### Search over strain along [1-100] under uniaxial stress for a chosen bulk modulus of B2PN (P3m1)

For B2PN (P3m1), the strain along [1-100] under uniaxial stress that gives a bulk modulus of 220 GPa, within 1 GPa, is sought with PBEsol calculations in Quantum ESPRESSO 7.5. Only the settings 0, +0.8, +1.6 and +2.4 % are available for runs.

The search starts at +1.6 % and gets 214 GPa. Too low so far. With a single run the direction is unknown, so +0.8 % is tried next: 219 GPa. This is within tolerance of the target, 220 GPa, and the search ends after two runs.